This search goes through 11 crystals of four elements, one at a time, until one shows a band gap of 2.66 eV within 0.10 eV. Method: PBEsol in GPAW 26.7.0. Structures were relaxed beforehand with r2SCAN.

Each candidate is listed with its mean atomic mass, which is already known.

```json
[
  {"candidate": "ScAl2Ga3N6 (Cm)", "mean atomic mass (u)": 32.7},
  {"candidate": "ZrGe2SnO6 (Fm-3m)", "mean atomic mass (u)": 45.1},
  {"candidate": "Li3TaSe3S (R3m)", "mean atomic mass (u)": 58.8},
  {"candidate": "AgSbSeS (R3m)", "mean atomic mass (u)": 85.2},
  {"candidate": "BeAu2SnS4 (I-4)", "mean atomic mass (u)": 81.2},
  {"candidate": "In8Te6SeS (Cmm2)", "mean atomic mass (u)": 112.2},
  {"candidate": "InCoAuBi (Pmn2_1)", "mean atomic mass (u)": 144.9},
  {"candidate": "Li2CdSnS4 (Pmn2_1)", "mean atomic mass (u)": 46.7},
  {"candidate": "BaSrCu4O4 (I-4m2)", "mean atomic mass (u)": 54.3},
  {"candidate": "NaMoO3F (P2_1/m)", "mean atomic mass (u)": 31.0},
  {"candidate": "Sr2CuTeO6 (I4/m)", "mean atomic mass (u)": 46.2}
]
```

For crystals of four elements, earlier calculations found a smaller band gap mostly where the mean atomic mass is higher. The next candidate is picked on that basis.

A first calculation for Li2CdSnS4 gives 1.94 eV. Since the value is too low, NaMoO3F is tried next for its lower mean atomic mass of 31.0 u. It gives 3.07 eV. Following a straight line through the last two results, a mean atomic mass of about 36.7 u should fit. ScAl2Ga3N6, with 32.7 u, is the nearest remaining and gives 2.72 eV. ScAl2Ga3N6 meets the target with 2.72 eV, after three runs.